For Co4Pd (Cmcm), we search for the strain along [100] under uniaxial stress that brings the volume per atom to 12.027 Å³, allowing a deviation of 0.010 Å³. All runs use PBE in Quantum ESPRESSO. Only the following settings are available for runs: -3, -1.5, 0, +1.5 and +3 %.

The first run, at -3 %, gives 11.771 Å³. Here stretching a crystal usually gives it more volume. With the value so far too low, that places the next run at 0 %, and the result there is 11.907 Å³. Drawing a straight line through the last two results, we expect the target near +2.6 %. We run at +3 %, the closest setting available, and obtain 12.024 Å³. Since this is within the tolerance, the search is finished after three runs.